In this exercise, the volume per atom of 8 crystals of space group P2/m is calculated one candidate at a time, using PBEsol in VASP, until one comes within 0.3 Å³ of 11.1 Å³.

We already know the mean atomic mass of all the candidates. The values are listed below.

```json
[
  {"candidate": "Ti3W", "mean atomic mass (u)": 81.9},
  {"candidate": "ZrSi2GeO8", "mean atomic mass (u)": 29.0},
  {"candidate": "HfTiTa2N4", "mean atomic mass (u)": 80.5},
  {"candidate": "Ti3TaAl6Ni2", "mean atomic mass (u)": 50.3},
  {"candidate": "Al7Ni5Pt2", "mean atomic mass (u)": 62.3},
  {"candidate": "HfTiNbRuN4", "mean atomic mass (u)": 59.5},
  {"candidate": "SrNb2C2", "mean atomic mass (u)": 59.5},
  {"candidate": "VMoTe4", "mean atomic mass (u)": 109.5}
]
```

For crystals of space group P2/m, previous calculations suggest that the mean atomic mass and the volume per atom tend to rise together. We choose the next candidate on that basis.

1. First, VMoTe4 is calculated, giving a volume per atom of 24.9 Å³.
2. The result is above the target, so we move to a crystal with a lower mean atomic mass. We choose ZrSi2GeO8 (29.0 u), which gives 9.4 Å³.
3. To bring the value up, we pick a crystal with a higher mean atomic mass: Ti3TaAl6Ni2, at 50.3 u. This gives 14.6 Å³.

Over three runs, no crystal matched. Taking the results and the search rule together, the mean atomic mass of the crystal sought ought to lie between 29.0 u and 50.3 u. No candidate left untried has a value in that range, so the search ends here. The best result was 9.4 Å³, for ZrSi2GeO8.